Finding a wanted minimum direct gap among crystals with the wurtzite structure

Target: a minimum direct gap of 4.320 eV, within 0.200 eV. Candidates: 9 crystals with the wurtzite structure. Each is calculated with r2SCAN+D3(BJ)-ATM in the unnamed code, one at a time.

The table below lists the volume per atom of each candidate from earlier calculations.

| candidate | volume per atom (Å³) |
|---|---|
| InAs | 28.2 |
| MgTe | 33.3 |
| GaAs | 22.5 |
| BN | 5.9 |
| AlN | 10.3 |
| AlP | 20.4 |
| AlAs | 22.6 |
| GaN | 11.3 |
| CdS | 25.1 |

Earlier results for crystals with the wurtzite structure show that those with a larger volume per atom mostly have a smaller minimum direct gap. This guides the choice.

First candidate: AlAs. Result: 2.336 eV. The result falls short of the target. We move to GaN, with a smaller volume per atom of 11.3 Å³, and get 2.395 eV. Too low. Next is BN, whose volume per atom is smaller at 5.9 Å³. The result is 9.018 eV. The linear estimate for the volume per atom is about 9.7 Å³. AlN comes closest among the remaining candidates, at 10.3 Å³. Result: 4.940 eV. Result: none found. The search rule and the data collected place the volume per atom of the wanted crystal between 10.3 Å³ and 11.3 Å³. Every candidate not yet tried lies outside this range. The closest value was AlN's, at 4.940 eV.